Screening crystals of space group Fmmm that contain silicon by product of resistivity and mean free path

Among 8 crystals of space group Fmmm that contain silicon, we search for one whose product of resistivity and mean free path is 14.78 ×10⁻¹⁶ Ω m² within 0.10 ×10⁻¹⁶ Ω m². The candidates are calculated one by one with r2SCAN, using the unnamed code. The candidates and their volume per atom, as known from earlier calculations, are these:

```
candidate  volume per atom (Å³)
NbMoSi                   15.297
HfTaSi                   17.056
ZrTaSi                   17.390
ZrMoSi                   16.358
TaNbSi                   16.155
HfMoSi                   16.115
TiMoSi                   14.773
TaMoSi                   15.210
```

In crystals of space group Fmmm that contain silicon, as earlier results show, the product of resistivity and mean free path is mostly larger when the volume per atom is larger. This served as our guide in the search.

1. We start with NbMoSi, which gives 11.16 ×10⁻¹⁶ Ω m².
2. Since the value is too low, the next choice is ZrMoSi, with a larger volume per atom of 16.358 Å³. Its result is 14.87 ×10⁻¹⁶ Ω m².

This is within the tolerance of the target value, so this crystal is the one we wanted and no further candidates need to be checked.